Using SIESTA 5.4.2 with PBE, the workflow calculates the density of states near the Fermi level of 10 crystals of space group Pmm2 that contain nitrogen one by one until it finds a value of 0.27 states/eV per atom, within 0.02 states/eV per atom. The structures used here were relaxed beforehand with PBEsol, a separate method from the one used for the properties. For all candidates the mean atomic mass is known in advance, as the following table shows.

```json
[
  {"candidate": "ZrTaNb2N4", "mean atomic mass (u)": 64},
  {"candidate": "Zr3HfC2N2", "mean atomic mass (u)": 63},
  {"candidate": "HfTi3C2N2", "mean atomic mass (u)": 47},
  {"candidate": "ZrTiCr2N4", "mean atomic mass (u)": 37},
  {"candidate": "B4AsN3", "mean atomic mass (u)": 20},
  {"candidate": "B4SbN3", "mean atomic mass (u)": 26},
  {"candidate": "WMoN2", "mean atomic mass (u)": 77},
  {"candidate": "HfW3C2N2", "mean atomic mass (u)": 98},
  {"candidate": "VWN2", "mean atomic mass (u)": 66},
  {"candidate": "Cr2WMoN4", "mean atomic mass (u)": 55}
]
```

Among crystals of space group Pmm2 that contain nitrogen, earlier results show that those with a higher mean atomic mass mostly have a higher density of states near the Fermi level. This guides the choice of the next candidate.

The search starts with WMoN2, and the calculation gives 0.51 states/eV per atom.

This is too high, so the next candidate should have a lower mean atomic mass. The choice is HfTi3C2N2, whose mean atomic mass is 47 u, and it gives 0.27 states/eV per atom.

This crystal is therefore the one the search was looking for, and the search ends after two runs.